Target: band gap = 2.4 eV ± 0.2 eV. Candidates: 12 crystals of space group R3. Method: PBE in VASP 6.6.1, one candidate per run. The atomic positions and cell shapes come from an earlier relaxation with PBEsol.

The mean atomic mass of each candidate, known beforehand, is given in the table.

| candidate | mean atomic mass (u) |
|---|---|
| Li7TaO6 | 23.3 |
| AlGa5N6 | 38.3 |
| Al3GaO6 | 24.7 |
| TiCd2SnO6 | 48.7 |
| TiNiBi2Te6 | 129.0 |
| CrPt3Si4 | 93.7 |
| Sc2TiBiO6 | 44.3 |
| BaCe2SnO6 | 63.2 |
| ScGa2InO6 | 39.5 |
| Ti2MnSnO6 | 36.5 |
| NbV2MoS6 | 48.3 |
| AlGaIn2O6 | 42.2 |

In earlier results for crystals of space group R3, the band gap mostly falls as the mean atomic mass rises: a higher mean atomic mass goes with a smaller band gap. The candidates are chosen accordingly.

TiNiBi2Te6 is calculated first. Its band gap is 0.0 eV.

The result falls short of the target. The next candidate has a lower mean atomic mass: CrPt3Si4 (93.7 u), giving 0.0 eV.

Too low. Next: TiCd2SnO6, with a lower mean atomic mass (48.7 u). Result: 2.2 eV.

With this result the crystal matches the target of 2.4 eV within the tolerance, and the search stops.